The search covers 9 crystals that contain phosphorus. Its aim is a band gap of 1.3 eV, within 0.1 eV. Each step is one calculation with r2SCAN+D3(BJ) in GPAW. These calculations start from structures relaxed with PBE.

Already known for all candidates is the mean atomic mass. It appears in the table.

| candidate | structure | mean atomic mass (u) |
|---|---|---|
| Al3As2P | P3m1 | 44 |
| Al2In4As3P3 | P3m1 | 69 |
| Ga2AsP | P-4m2 | 61 |
| Ga4SbAs2P | Amm2 | 73 |
| AlIn5P2N4 | Cm | 60 |
| GaAlP2 | P3m1 | 40 |
| GaP3O9 | Cc | 24 |
| Ga3InAs3P | Pmm2 | 72 |
| Al2GaAsP2 | Imm2 | 43 |

Earlier results for crystals that contain phosphorus show a trend. Those with a higher mean atomic mass mostly have a smaller band gap. This guides the choice of candidate.

1. The first candidate is GaP3O9. Its band gap comes out as 5.5 eV.
2. The target is lower. Hence Al2In4As3P3 is tried, whose mean atomic mass is higher at 69 u. Its value is 0.9 eV.
3. The last two results, joined by a straight line, suggest a mean atomic mass of about 65 u. Among those left, Ga2AsP (61 u) is closest, and it gives 1.3 eV.

With this result the search is complete after three runs. This crystal is the answer.